For LaIrP (I4_1md), the mean nearest-neighbour distance is to be brought to 2.5763 Å within 0.0010 Å by choosing the biaxial strain in the (110) plane. Runs use PET-OMAD-S in UPET. Runs are possible only at -2.25, -1.5, -0.75 and 0 %.

Starting at −2.25 %, the value comes out at 2.5604 Å. −1.5 % is tried next because the value so far is too low and stretching a crystal usually moves its atoms apart. The result is 2.5687 Å. A straight line through the last two runs reaches the target at about −0.81 %. The nearest available setting, −0.75 %, gives 2.5769 Å. The result is within the tolerance. The search is complete after three runs.